A search over the pressure for a target lattice parameter a of As2H2C9S2Cl2 (P-1)

The aim is to find the pressure at which the lattice parameter a of As2H2C9S2Cl2 (P-1) equals 6.924 Å to within 0.020 Å. I use r2SCAN+D3(BJ) calculations carried out with the unnamed code. I could only run calculations at 0, 0.5, 1 and 2 GPa, so the answer is restricted to these settings.

A first calculation at 0.5 GPa results in 7.017 Å.

At this point my result was too high. It is known that pressure usually shortens the lattice parameters, so the next setting I chose was 1 GPa, and it yielded 6.920 Å.

This matches the target of 6.924 Å within the tolerance, so I stopped the search after two runs.